The target here is a minimum direct gap of 1.517 eV for Mo2SeS3 (single layer), accepted within 0.010 eV. Runs at different values of the biaxial strain in its plane are calculated with PW91 in GPAW until one meets it. The calculations start from structures that were relaxed earlier with PBE. Calculations are possible at -0.8, 0, +0.8 and +1.6 %. Settings in between these values are not covered.

The starting point is 0 %, and the result there is 1.593 eV. The value is too high. Since one run alone does not tell which direction lowers it, a second run follows at +1.6 %, giving 1.437 eV. A straight line through the last two runs reaches the target at about +0.78 %. The nearest available setting is +0.8 %, which gives 1.513 eV. This value matches 1.517 eV within the tolerance, which ends the search.